Finding the strain along [001] under uniaxial stress at which MnNi2Ge (Heusler) attains a chosen transverse strain

At what strain along [001] under uniaxial stress does MnNi2Ge (Heusler) reach a transverse strain of -1.493 %, within 0.100 %? I addressed this with a series of PBEsol calculations in Quantum ESPRESSO 7.5. Calculations can be carried out only at the following settings: -3, -1.5, +1.5 and +3 %.

My first run used -3 % and gave a value of 1.500 %. It is known that a crystal that is stretched in one direction usually shrinks across it. As my value so far was too high, I moved to +1.5 %, where the calculation gave -0.751 %. From a linear estimate through the last two points, the target should lie at roughly +3.0 %. I chose +3 % as the nearest available setting, which gave -1.495 %. This is close enough to -1.493 % to fall within the tolerance, so no further runs were needed.